Target: a density of 7.94 g/cm³ for BaSrHf2O6 (Fm-3m), within 0.01 g/cm³. Variable: biaxial strain in the (111) plane. Method: PET-MAD-S 1.6 in UPET. Runs are available only at -1, -0.5, 0, +0.5 and +1 %.

Run 1 at 0 % yields 7.89 g/cm³.

The value is too low. Since stretching a crystal usually lowers its density, the next setting is -0.5 %, which gives 7.94 g/cm³.

This meets the target of 7.94 g/cm³ within tolerance, so no further runs are needed.